Calculations with PBEsol in Quantum ESPRESSO were run to find the strain along [001] under uniaxial stress that brought the volume per atom of LiLa4AuO8 (Cmmm) to 14.798 Å³ within 0.020 Å³. Runs were possible only at 0, +1.5, +3 and +4.5 %.

At 0 %, the initial run yielded 14.424 Å³. The last result was too low. The next setting, +3 %, was chosen on the side indicated by the fact that stretching a crystal usually gives it more volume. It gave 14.672 Å³. A straight-line estimate through the last two results gave roughly +4.5 %. Rounded to the nearest available setting, +4.5 %, this yielded 14.801 Å³. That value lay within the tolerance, and the search was closed.